To find the pressure at which the volume per atom of ZrHfTaN3 (P3m1) comes to 11.517 Å³ within 0.040 Å³, we ran PET-MAD-S 1.6 calculations in UPET 0.3.1. Calculations could be set up at 0, 5, 10 and 20 GPa and at no other settings.

The first run, at 20 GPa, gave 10.685 Å³. Because pressure lowers the volume per atom and the last result was too low, the next setting followed directly: 10 GPa. Its run gave 11.052 Å³. From a linear estimate through the last two runs, the target lay at about -2.7 GPa. We ran the nearest available setting, 0 GPa, and got 11.503 Å³. It lay within the tolerance, and the search stopped there.